At which thickness of a film with (11-20) faces does the band gap of Cd2SeS (P3m1) reach 1.55 eV, within 0.04 eV? I answer this with PBEsol calculations in VASP. Runs are available at 4.2, 6.3, 8.4 and 10.5 Å and at no other setting.

Starting at 4.2 Å, I obtain 2.27 eV.

Too high on the first run, at a setting that cannot be pushed further: so the remaining candidates all lie on one side. The next run uses 8.4 Å and gives 1.72 eV.

I moved in the right direction but fell short, so the next run is at 10.5 Å, further on. It gives 1.52 eV.

That is close enough to 1.55 eV, and the search ends.